Which of 16 crystals that contain nitrogen has a formation energy of -1.52 eV/atom, to within 0.08 eV/atom? We calculate the formation energy for one candidate at a time, using LDA in Quantum ESPRESSO 7.5. For each candidate, the mean nearest-neighbour distance has been calculated before, and we gather these values in the table below.

| candidate | structure | mean nearest-neighbour distance (Å) |
|---|---|---|
| Ga6AsP2N3 | P31m | 2.055 |
| TaNb2VN4 | Pmm2 | 2.141 |
| ZrHfN2 | P-6m2 | 2.243 |
| V6PN2 | P-31c | 2.000 |
| WMo3N4 | P3m1 | 2.134 |
| Ta2WN3 | P-6 | 2.054 |
| Zr5Hf3N8 | P3m1 | 2.246 |
| NbN | NiAs type | 2.181 |
| AlGa2N3 | P3m1 | 1.904 |
| AlBSbN | P-6m2 | 1.983 |
| AlIn2N3 | P-3m1 | 2.181 |
| Hf3Ge3N8 | C2 | 1.877 |
| TaNbN2 | P2/m | 2.148 |
| V4C3N | Pm-3m | 2.038 |
| SiGe5N8 | R-3m | 1.893 |
| Al2In2PN3 | Pmm2 | 2.030 |

For crystals that contain nitrogen, earlier results indicate that mean nearest-neighbour distance and formation energy mostly run against each other. A larger mean nearest-neighbour distance tends to mean a smaller value of formation energy, and we let this steer the search.

The search opens with Hf3Ge3N8, whose formation energy is -1.03 eV/atom. The value lies above the target, so the next candidate should have a larger mean nearest-neighbour distance. We take V6PN2, with 2.000 Å, and obtain -0.87 eV/atom. The step to V6PN2 went against the rule of thumb and away from the target. The mean nearest-neighbour distance alone does not settle the matter, so we go on. We are above the target and therefore move to a larger mean nearest-neighbour distance. For WMo3N4, at 2.134 Å, we find -0.79 eV/atom. With WMo3N4 the value moved the wrong way, which shows that the mean nearest-neighbour distance is not the only thing that matters. We carry on. Since the result is too high, we choose ZrHfN2, whose mean nearest-neighbour distance of 2.243 Å is larger. The calculation gives -2.15 eV/atom. Since the result is too low, we choose TaNb2VN4, whose mean nearest-neighbour distance of 2.141 Å is smaller. The calculation gives -1.55 eV/atom. The result meets the condition, so this is the crystal sought, found after five runs.